## Finding the thickness of a film with (110) faces that gives AgGaS2 (I-42d) a target ionisation energy

The aim was an ionisation energy of 5.882 eV for AgGaS2 (I-42d), to within 0.002 eV, by adjusting the thickness of a film with (110) faces. The calculations used PBE in CP2K 2026.2. The available settings are limited to 4.1, 6.1, 8.2 and 10.2 Å, so the answer has to be taken from among these.

At 4.1 Å, the calculation gives 6.235 eV.

Since the starting point was an extreme setting and the result was too high, the search can only move in one direction. The next candidate is 6.1 Å, and it yields 5.938 eV.

Going further in the same direction, at 8.2 Å, the result was 5.887 eV.

The last step went the right way but not far enough, so the next run was at 10.2 Å, further on. It gave 5.882 eV.

With the result inside the tolerance, the search stops at this point.

Below is a summary of every run mentioned above, listed in the order in which it was made.

<table>
<tr><th>thickness (Å)</th><th>ionisation energy (eV)</th></tr>
<tr><td>4.1</td><td>6.235</td></tr>
<tr><td>6.1</td><td>5.938</td></tr>
<tr><td>8.2</td><td>5.887</td></tr>
<tr><td>10.2</td><td>5.882</td></tr>
</table>